Adjusting the thickness of a film with (110) faces to set the density of states near the Fermi level of ZnNi (P4/mmm)

Calculations at the PBE level in FLEUR MaX-R8.1 were used to locate the thickness of a film with (110) faces at which ZnNi (P4/mmm) attains a density of states near the Fermi level of 0.487 states/eV per atom, to within 0.005 states/eV per atom. Runs can be carried out only at 3.8, 5.8, 7.7 and 9.6 Å, with no intermediate settings.

We began at 5.8 Å, which yields 0.514 states/eV per atom.

This is too high, and since a single run does not show which direction to take, a second run was made at 7.7 Å, giving 0.484 states/eV per atom. With this result inside the tolerance, the search stops, having taken two runs in total.